At which share of W replaced by Mo does the lattice parameter c of WO3 (P4/ncc) reach 8.161 Å, within 0.020 Å? We answer this with r2SCAN calculations in the unnamed plane-wave code. No setting other than 0, 25, 50, 75 and 100 % can be sampled.

The first run, at 50 %, gives 8.093 Å.
With the result below the target and only one point available, a run at 100 % tests the direction. It returns 8.272 Å.
Drawing a straight line through the last two results points to about 69 %. The run at 75 %, closest to this, gives 8.175 Å.
This value falls inside the tolerance, which concludes the search.